Target band gap for LaGaO3 (R-3c) and the biaxial strain in the (0001) plane that gets there

This search looks for the biaxial strain in the (0001) plane giving LaGaO3 (R-3c) a band gap of 2.79 eV, with a tolerance of 0.03 eV. Each run is a WC calculation in SIESTA. We can run at 0, +1.2, +2.4 and +3.6 % and at no other settings.

The first run, at 0 %, gives 3.48 eV. Value too high on the first run, at the limit of the range. With only one side left to try, +1.2 % is the obvious next step. It returns 3.25 eV. On a straight line through the last two results, the target would lie at about +3.6 %. The nearest setting to hand is +3.6 %. It gives 2.79 eV. Inside the tolerance, so no further runs are needed. Three runs in all.